## Search over pressure for a prescribed volume per atom of Al2In2BN5 (R3m)

The aim here is to find the pressure for which Al2In2BN5 (R3m) has a volume per atom of 11.60 Å³, to within 0.04 Å³. Calculations were carried out with VASP 6.6.1 at the PBE level. Runs are available at 0, 3, 6 and 12 GPa and at no other settings.

The initial setting of 0 GPa results in 11.79 Å³. The current value is too high. As pressure lowers the volume per atom, the appropriate next setting is 6 GPa, and this yields 11.38 Å³. The last two values, joined by a straight line, point to about 2.8 GPa. Since 3 GPa is the closest available setting, it was used next and gives 11.58 Å³. This lies within the tolerance, and the search ends here.